The aim of this search is to find the biaxial strain in its plane at which the band gap of MoSeS (single layer) reaches 1.4 eV, within 0.1 eV. Each run is an HSE06@PBE calculation in GPAW 26.7.0. The calculations start from structures that were relaxed earlier with r2SCAN. Calculations are possible at 0, +1.5, +3 and +6 %. Settings in between these values are not covered.

The first run, at 0 %, gives 2.0 eV.

With the first run at the edge of the available settings already too high, the search can only continue in one direction. It proceeds to +1.5 %, where the result is 1.8 eV.

The change was in the right direction but too small. Moving further, to +3 %, gives 1.4 eV.

This value matches 1.4 eV within the tolerance, which ends the search.